We seek the biaxial strain in the (0001) plane at which CdS (wurtzite) has a band gap of 2.611 eV, to within 0.010 eV. The answer comes from M06 calculations run in VASP 6.6.1. The crystal structures were relaxed beforehand with r2SCAN. Runs can be carried out at 0, +1.5, +3 and +4.5 %, and at no other setting.

The search begins at 0 %, which yields 2.669 eV.

The first run used an extreme setting, and its value was too high. Only settings on one side therefore remain. The next run uses +3 %. It gives 2.505 eV.

A straight line through the last two runs reaches the target at about +1.1 %. The nearest available setting is +1.5 %, which gives 2.604 eV.

This meets the target of 2.611 eV within the tolerance. Three runs were needed in total.